# Screening of crystals of space group I4/mcm for a given maximum zone-centre phonon frequency without LO shift

This search aims to identify, among 15 crystals of space group I4/mcm, one whose maximum zone-centre phonon frequency without LO shift equals 882.0 cm⁻¹ within 30.0 cm⁻¹. The maximum zone-centre phonon frequency without LO shift of each candidate is computed individually with MACE-MPA-0 in MACE 0.3.16.

Earlier calculations provide the mean nearest-neighbour distance for every candidate. These values are given in the following table.

```
candidate	mean nearest-neighbour distance (Å)
CaPbO3	2.23
NaScTe2	2.99
ZrZnO3	2.13
CaOsSe3	2.62
MgTiO3	2.00
SrCu2P2O6	1.74
Co2Ir	2.34
Mg2Ni	2.65
SrSnO3	2.19
VCdO3	2.03
KInS2	2.74
AgAs2	2.52
NaGaSe2	2.66
NiMo2	2.48
LuGaO3	2.01
```

In earlier results for crystals of space group I4/mcm, the mean nearest-neighbour distances and maximum zone-centre phonon frequencies without LO shift mostly move in opposite directions: a larger mean nearest-neighbour distance goes with a lower maximum zone-centre phonon frequency without LO shift. The search draws on this.

1. Beginning with NaGaSe2, the calculation yields a maximum zone-centre phonon frequency without LO shift of 257.6 cm⁻¹.
2. To bring the result up, a candidate with a smaller mean nearest-neighbour distance is needed. The next calculation is for LuGaO3, with a mean nearest-neighbour distance of 2.01 Å, and gives 763.0 cm⁻¹.
3. A linear estimate through the last two points indicates a mean nearest-neighbour distance of about 1.86 Å for the target. The remaining candidate nearest to this is SrCu2P2O6, at 1.74 Å, which gives 984.2 cm⁻¹.
4. On a linear estimate from the last two results, the target corresponds to a mean nearest-neighbour distance of about 1.86 Å. The nearest remaining candidate is MgTiO3, with 2.00 Å. It gives 882.9 cm⁻¹.

The crystal thus meets the target of 882.0 cm⁻¹, and the search concludes.